**Screening crystals that contain lead by their bulk modulus**

Our task is to find a crystal. It should have a bulk modulus of 144 GPa, within 5 GPa. The candidates are 16 crystals that contain lead, and we calculate them one by one with PBEsol in Quantum ESPRESSO. The next table shows one known value per candidate. It is the formation energy, taken from earlier calculations.

\begin{tabular}{lrr}
\hline
candidate & structure & formation energy (eV/atom) \\
\hline
MgPb2S3 & Immm & -0.817 \\
LaAlPbO4 & I4mm & -2.656 \\
CaGe2PbO6 & Fm-3m & -1.861 \\
Nb2PbO6 & P-31m & -2.443 \\
Y3PbS4 & Pm-3m & -1.658 \\
Au3Pb & Cu3Au type & 0.080 \\
PbS & NiAs type & -0.501 \\
Pb6SeS5 & P-3m1 & -0.556 \\
PbClF & P4/nmm & -1.827 \\
ZnPbP2 & P-4m2 & 0.025 \\
Sr3PbSe4 & Pm-3m & -1.689 \\
Ba2ZrPbO6 & Fm-3m & -2.561 \\
Ba2ZrPbO6 & I4/m & -2.605 \\
SrGe2PbO6 & Fm-3m & -1.884 \\
BaGe2PbO6 & Fm-3m & -1.825 \\
Sn3PbF8 & Pm-3m & -2.231 \\
\hline
\end{tabular}

Earlier work on crystals that contain lead gives us a hint. If the formation energy is higher, the bulk modulus is mostly lower. We follow this hint when choosing.

Let us begin with PbS. Its bulk modulus is 58 GPa.

The target is higher than this. We move to a crystal with a lower formation energy. That is Sn3PbF8, at -2.231 eV/atom. The result is 78 GPa.

This result is too low. So we pick a crystal with a lower formation energy. We choose LaAlPbO4, whose formation energy is -2.656 eV/atom. It gives 156 GPa.

A linear estimate from the last two results places the target near a formation energy of -2.591 eV/atom. The closest remaining candidate is Ba2ZrPbO6 (I4/m), at -2.605 eV/atom, giving 141 GPa.

Here we have found the crystal we were looking for. No more candidates need checking.